# Debye temperature as the selection criterion among crystals that contain titanium

This search looked for a Debye temperature of 725.10 K, within 10.00 K, among 12 crystals that contain titanium. The Debye temperature was computed candidate by candidate with PET-OMAD-S in UPET 0.3.1.

The volume per atom of each candidate was known from earlier calculations and is listed below.

| candidate | structure | volume per atom (Å³) |
|---|---|---|
| TiAs | rock salt | 16.795 |
| Hf2TiN3 | I4/mmm | 10.796 |
| TiTaCN | P4/mmm | 10.213 |
| TiMoCN | P3m1 | 10.004 |
| ZrTiSiGe | Pmmm | 16.491 |
| TiOs | CsCl type | 14.336 |
| Y3TiN4 | Pm-3m | 13.071 |
| TiTaAlW | F-43m | 15.993 |
| ZrTi2Mo2N5 | C2/m | 10.096 |
| Ti3Ru4Si | Im-3m | 13.559 |
| TiWSi2 | P-6m2 | 14.611 |
| Ti2VPd3Ge3 | Amm2 | 14.945 |

The choice of candidates followed a trend seen in earlier results for crystals that contain titanium: where the volume per atom was larger, the Debye temperature was mostly lower.

1. First, TiTaAlW was calculated. Its Debye temperature came out as 257.45 K.
2. Since the value fell short of the target, ZrTi2Mo2N5 was chosen for its smaller volume per atom of 10.096 Å³. Its result was 509.46 K.
3. Below target, so the search moved to a smaller volume per atom: TiMoCN (10.004 Å³) gave 722.35 K.

The match was found here, after three runs.